Sought: the biaxial strain in the (001) plane at which the mean nearest-neighbour distance of ZnO (P4/mmm) reaches 1.97 Å, within 0.01 Å. This is answered by calculations with rev-vdW-DF2 in Quantum ESPRESSO 7.5. No settings other than -3, -2, -1 and 0 % are available for runs.

First, 0 % is tried, giving 2.01 Å. The value so far is too high. Since stretching a crystal usually moves its atoms apart, -1 % was run next. It gave 1.99 Å. A straight line through the two latest results meets the target at about -2.0 %. The setting -2 % is taken as nearest and gives 1.97 Å. The target is reached within the tolerance, and the search is stopped.